A search among crystals of three elements for a given volume per atom

The following question is considered: which of 10 crystals of three elements has a volume per atom of 28.4 Å³, within 0.6 Å³? The volume per atom is obtained with PBE in VASP, one candidate after another. For all candidates the mean atomic mass is known in advance. The values are given in the following table.

| candidate | mean atomic mass (u) |
|---|---|
| Pr2Cr3Co14 (R-3m) | 66.5 |
| Cu6PtRh (P-6m2) | 84.9 |
| TmCo3As3 (Pnma) | 81.5 |
| Mn6Bi4C (P6_3/mmc) | 107.1 |
| SnPb3Se4 (Cmmm) | 132.0 |
| Sr2V3Ir (P6_3/mmc) | 86.7 |
| Ho3Al9Ni2 (Immm) | 61.1 |
| Pb7Se3S4 (R3m) | 129.7 |
| NbFe2As12 (C2/c) | 73.6 |
| Ti4Ni3P8 (P-4m2) | 41.0 |

Among crystals of three elements, earlier results indicate that the volume per atom is mostly larger where the mean atomic mass is higher. The candidates are selected with this in mind.

For the first candidate, Ho3Al9Ni2, the calculation gives 18.0 Å³. A crystal with a higher mean atomic mass is needed because the last value is too low. The choice falls on Pb7Se3S4 (mean atomic mass 129.7 u), which gives 28.3 Å³. The target of 28.4 Å³ is met within the tolerance, and the search among the crystals ends here.